ZnGa2O4 (spinel): vary strain along [111] under uniaxial stress until the band gap is 4.19 eV (tolerance 0.02 eV). Calculated with HSE06@PBE using GPAW 26.7.0. Geometry from a prior relaxation with PBEsol. Runs are available only at 0, +1, +2 and +3 %.

At 0 %: 4.30 eV. Result of the first run is above the target. That run already sat at the limit of the range, so the search can only move one way. +1 % gives 4.24 eV.

From a linear fit to the last two runs, target near +1.8 %. Closest setting +2 % gives 4.16 eV. Between +1 % and +2 %, which are neighbours among the available settings, the result passes 4.19 eV, but neither run is within tolerance. Best available: +2 %, 4.16 eV. Estimated crossing by linear interpolation: about +1.6 %.